Which share of In replaced by Al yields a transverse speed of sound of 4.29 km/s (within 0.10 km/s) for ScIn3O6 (R3)? We answer with SevenNet-l3i5 calculations in SevenNet 0.13.0. Only 0, 33.3, 66.7 and 100 % are available as settings for the runs.

A first run at 0 % returns 3.13 km/s.

The run at the extreme setting returns a value below the target. This leaves settings on one side only, and the next candidate there is 66.7 %. It yields 4.29 km/s. This matches the target 4.29 km/s within the tolerance, so no further run is needed. The search uses two runs.